Runs at different values of the thickness of a hydrogen-capped film with (110) faces were performed with PBE in the unnamed plane-wave code in order to bring the band gap of GeSn (zinc blende) to 0.801 eV, within 0.060 eV. Only the settings 4.4, 6.6, 8.8 and 11 Å could be sampled in the runs.

Starting at 8.8 Å, the calculation yields 0.539 eV.
This value is too low. Since a single run does not show in which direction the setting must be changed, a second calculation is performed at 6.6 Å, which gives 0.840 eV.
This result meets the target within the tolerance. The search was accordingly concluded, two runs having been made in all.